### MoSi2 (P6_222): setting the volume per atom by strain along [1-100] under uniaxial stress

At which strain along [1-100] under uniaxial stress does MoSi2 (P6_222) reach a volume per atom of 13.405 Å³, to within 0.010 Å³? This is settled by PBEsol calculations run in GPAW. We can run at 0, +0.8, +1.6 and +2.4 %, with nothing in between.

Run 1, at 0 %, comes out at 13.268 Å³. Current result is too low, and stretching a crystal usually gives it more volume. That points to +1.6 %, which comes out at 13.401 Å³. Close enough to 13.405 Å³. Done after two runs.